**Target density of Ga2TeSe (R3m): search over the biaxial strain in the (0001) plane**

At which biaxial strain in the (0001) plane does Ga2TeSe (R3m) reach a density of 5.34 g/cm³, within 0.01 g/cm³? This is answered with r2SCAN+D3(BJ) calculations in GPAW. Only the settings -3.6, -2.4, -1.2 and 0 % are available for calculation.

A first calculation at 0 % gives 5.25 g/cm³.

The last result was too low. The relevant physical fact is that stretching a crystal usually lowers its density. Accordingly, -2.4 % was chosen next. This run gave 5.43 g/cm³.

Drawing a straight line through the last two runs gives about -1.2 %. At -1.2 %, the nearest available setting, the result is 5.34 g/cm³.

This is within the tolerance. The search is complete.